Search over biaxial strain in the (10-10) plane for a chosen minimum direct gap of LiAsF6 (R-3)

For LiAsF6 (R-3) we search for the biaxial strain in the (10-10) plane that gives a minimum direct gap of 4.44 eV within 0.01 eV. Each run is a PBE calculation in SIESTA 5.4.2. The setup allows runs at 0, +1, +2 and +3 % and at nothing in between.

We start at 0 % and get 4.48 eV. The first run sat at one end of the available range and came out too high, so only settings on one side remain. The next run uses +1 % and gives 4.45 eV. That is close enough to 4.44 eV to count, so the search ends after two runs.